Among 13 crystals that contain niobium, we search for one with a shear modulus of 46.32 GPa, within 4.00 GPa. Candidates are calculated one at a time with MACE-MPA-0 in MACE.

Earlier calculations provide the volumes per atom below for the candidates.

| candidate | structure | volume per atom (Å³) |
|---|---|---|
| TiNbSi4 | C2/m | 14.6 |
| Nb8FeCoSi2 | P422 | 16.2 |
| KBaNbSnO6 | F-43m | 14.0 |
| TiNbSiC | R3m | 13.7 |
| ScNbC2 | P4/mmm | 11.9 |
| NbCo3Ru2 | P3m1 | 13.3 |
| NbMo2N3 | P-3m1 | 10.3 |
| NbAlCo2 | P4/mmm | 13.0 |
| SrNb2PbO6 | Fm-3m | 13.8 |
| Nb2O5 | Pbam | 17.7 |
| K2NbSbO6 | Fm-3m | 13.1 |
| Ta2NbCo2Cu | I4/mmm | 14.5 |
| NbVGa6 | C2/m | 15.3 |

In crystals that contain niobium, earlier results link a larger volume per atom mostly to a lower shear modulus. This trend guides which candidate comes next.

The shear modulus of TiNbSi4, the first candidate, comes out as 91.55 GPa. Since the value exceeds the target, Nb8FeCoSi2 follows, with a larger volume per atom (16.2 Å³) and a result of 86.85 GPa. The value is above the target. A candidate with a larger volume per atom, Nb2O5 at 17.7 Å³, gives 20.26 GPa. Of the values computed in three runs, the one for Nb2O5 (20.26 GPa) came closest. By those results and the search rule, the wanted crystal should have a volume per atom between 16.2 Å³ and 17.7 Å³. No untried candidate falls there, so the search ends without a result.